We look for the biaxial strain in the (11-20) plane that gives AgBiTeSe (R3m) a density of 6.77 g/cm³, within 0.01 g/cm³. Each run is a PBEsol calculation in GPAW 26.7.0. Runs were possible at a fixed set of settings only. These were -2.4, -1.2, 0, +1.2 and +2.4 %.

The search begins at 0 %, with a result of 6.84 g/cm³.

The search tries +1.2 % next and gets 6.77 g/cm³. The reason for this choice is simple. The value was too high, and stretching a crystal usually lowers its density. The target is reached, and the search ends after two runs.